### Setting the ionisation energy of PtO2 (single layer) by varying the biaxial strain in its plane

We look for the biaxial strain in its plane that brings the ionisation energy of PtO2 (single layer) to 8.08 eV, allowing a tolerance of 0.01 eV. The calculations use HSE06@PBE in GPAW 26.7.0. Before these calculations, the structures were relaxed using PBEsol, which is not the method used for the values here. Calculations are available only at -1.6, -0.8, 0, +0.8 and +1.6 %, so the answer has to be one of these settings.

At +0.8 %, the starting point, the result is 8.03 eV. We are below the target, but one result is not enough to fix the direction. A run at 0 % gives 8.05 eV. We are closer but not there yet. Going further, to -0.8 %, yields 8.08 eV. This lies within the tolerance, so 8.08 eV counts as reached after three runs in total.